Among 12 films with (10-10) faces, we look for one with an electron affinity of 4.38 eV, to within 0.07 eV. Candidates are calculated one after another with LDA in VASP 6.6.1.

Earlier calculations give the band gap for each candidate, as listed below.

\begin{tabular}{lrrr}
\hline
candidate & crystal structure & film & band gap (eV) \\
\hline
GaInO3(10-10) & P6\_3/mmc & 11.4 Å & 1.150 \\
MgTe(10-10) & wurtzite & 15.8 Å & 2.403 \\
ScAlN2(10-10) & R-3m & 3.5 Å & 1.640 \\
Al2GaInO6(10-10) & P-3m1 & 5.4 Å & 1.759 \\
GeS2(10-10) & P3\_221 & 11.5 Å & 1.818 \\
GaAs(10-10) & wurtzite & 6.9 Å & 1.036 \\
CdTe(10-10) & wurtzite & 3.9 Å & 1.724 \\
B6AsP2N3(10-10) & P31m & 13.0 Å & 0.161 \\
AlAs(10-10) & wurtzite & 13.8 Å & 1.385 \\
K2BrCl(10-10) & R-3m & 6.4 Å & 3.588 \\
AlN(10-10) & wurtzite & 16.1 Å & 2.783 \\
MgS(10-10) & P6\_3mc & 10.3 Å & 2.420 \\
\hline
\end{tabular}

Within films with (10-10) faces, earlier results show that candidates with a larger band gap mostly have a smaller electron affinity. The next candidate is chosen accordingly.

The first candidate is Al2GaInO6(10-10). Its electron affinity comes out at 4.80 eV. The last result is too high, so the next candidate has a larger band gap: MgTe(10-10), with 2.403 eV. It gives 3.60 eV. Fitting a straight line to the last two results gives a band gap of roughly 1.984 eV. Of those left, GeS2(10-10) (1.818 eV) is nearest, and its value is 4.49 eV. After three runs, the search stops here. The rule and the results so far place the band gap of the wanted crystal between 1.818 eV and 2.403 eV. No untried candidate has a band gap in that range. The closest value came from GeS2(10-10), with 4.49 eV.